Determination of the strain along [001] under uniaxial stress at which CoNi3Si8 (Pmmm) attains a specified volume per atom

At which strain along [001] under uniaxial stress does the volume per atom of CoNi3Si8 (Pmmm) come to 13.370 Å³, to within 0.010 Å³? This is answered here by MACE-MPA-0 calculations using MACE. Runs are limited to the following settings: 0, +1.2, +2.4 and +3.6 %.

Starting at +1.2 %, the calculation yields 13.338 Å³.

The current value being too low, the next setting is taken on the side indicated by the fact that stretching a crystal usually gives it more volume. At +2.4 %, 13.396 Å³ is found. Between the neighbouring settings +1.2 % and +2.4 % no further setting is available, and the target of 13.370 Å³ falls between their results. Neither result is within the tolerance. The best approximation is 13.396 Å³, obtained at +2.4 %. By interpolation along a straight line, the target would be reached at about +1.9 %.